## Searching films that contain scandium for a wanted surface energy

This search covers 11 films that contain scandium. The goal is a surface energy of 0.77 J/m², within 0.05 J/m². Candidates are calculated one at a time with PET-OMAD-S in UPET.

The table below lists the mean nearest-neighbour distance of each candidate from earlier calculations.

| candidate | crystal structure | film | mean nearest-neighbour distance (Å) |
|---|---|---|---|
| ScSn3(0001) | P6_3/mmc | 5.6 Å | 3.12 |
| ScAlInN3(11-20) | P3m1 | 6.2 Å | 2.02 |
| ScAuGe(100) | P4/nmm | 9.5 Å | 2.68 |
| ScAlO3(001) | Pnma | 7.5 Å | 1.91 |
| ScAl3In2N6(10-10) | P31m | 14.8 Å | 1.93 |
| ScInO3(001) | C2/m | 6.6 Å | 2.09 |
| ScZrGa2(110) | Pmmm | 9.6 Å | 2.82 |
| ScGe(010) | Cmcm | 10.1 Å | 2.69 |
| ScAlAs2(11-20) | R-3m | 3.8 Å | 2.48 |
| ScInN2(11-20) | P3m1 | 5.3 Å | 2.04 |
| ScB2(11-20) | P6/mmm | 4.7 Å | 1.95 |

The choice is guided by earlier results for films that contain scandium. In those, the mean nearest-neighbour distance and the surface energy mostly move in opposite directions. A larger mean nearest-neighbour distance therefore points to a lower surface energy.

We start with ScInN2(11-20). The result is 1.55 J/m². The last result is too high. We therefore try ScAlAs2(11-20), whose mean nearest-neighbour distance of 2.48 Å is larger. This gives 0.77 J/m². The value agrees with 0.77 J/m² within the tolerance. So this crystal is the one we wanted.